### SrMg2Ag (P4/mmm): the share of Mg replaced by In required for a given density of states near the Fermi level

What share of Mg replaced by In brings the density of states near the Fermi level of SrMg2Ag (P4/mmm) to 0.435 states/eV per atom, within 0.008 states/eV per atom? This was settled by calculations with PBE, using CP2K 2026.2. Structural relaxation had been carried out beforehand with PBEsol. Only 0, 50, 75 and 100 % are available as settings for these runs.

A first run was made at 50 % and gave 0.451 states/eV per atom. Too high a value was obtained, and one run does not show which way to go. A second run at 100 % gave 0.376 states/eV per atom.

Since the target falls between the results at 50 % and at 100 %, 75 % was taken next, lying between them. It gave 0.411 states/eV per atom. No setting was found that meets the tolerance. The target of 0.435 states/eV per atom lies between the results for the neighbouring settings 50 % and 75 %, but neither is close enough. The closest is 50 %, with 0.451 states/eV per atom. A straight line between the two results reaches the target at about 60 %.